One at a time, 9 crystals of space group P-4m2 are calculated with SevenNet-0+D3(BJ) in SevenNet 0.13.0 until one reaches a mean nearest-neighbour distance of 2.08 Å, within 0.03 Å.

The mean atomic mass is already known for every candidate:

| candidate | mean atomic mass (u) |
|---|---|
| AlInAs2 | 73 |
| Al4BiSb3 | 85 |
| MgMnSe2 | 59 |
| GaBSb2 | 81 |
| LuNbO4 | 55 |
| Zr3SiO8 | 36 |
| NbAlO4 | 31 |
| In4BiSb3 | 129 |
| Ga4BiSb3 | 107 |

Earlier results for crystals of space group P-4m2 show that a higher mean atomic mass mostly goes with a larger mean nearest-neighbour distance. This guides the choice.

The first run, on AlInAs2, yields 2.51 Å. Too high, so the search moves to a lower mean atomic mass and takes NbAlO4 (31 u), which yields 1.92 Å. Linear estimate: a mean atomic mass of about 42 u. Nearest remaining candidate: Zr3SiO8, at 36 u, giving 2.01 Å. Since the result lies below the target, LuNbO4 comes next, with a higher mean atomic mass of 55 u. Its value is 2.12 Å. The search ends without a match. The results so far and the rule that guided the search indicate that the wanted crystal should have a mean atomic mass between 36 u and 55 u, but no untried candidate falls in that range. The closest result was that of LuNbO4, at 2.12 Å.